## Tuning the in-plane stress of K2S3 (Cmc2_1) by biaxial strain in the (001) plane

The target was an in-plane stress of 1.01 GPa for K2S3 (Cmc2_1), with a tolerance of 0.10 GPa, and the setting to find was the biaxial strain in the (001) plane. All runs used PET-OMAD-S in UPET. Runs were possible at -3, -1.5, +1.5 and +3 % and at no other settings.

I started at -1.5 %, which gave -0.69 GPa. The result so far was too low, and more stretching needs more tensile stress. That pointed to +1.5 % as the next setting, which gave 0.52 GPa. A straight line through the last two runs reached the target at about +2.7 %. The nearest available setting was +3 %, which gave 1.01 GPa. The result was within the tolerance, which ended the search after three runs.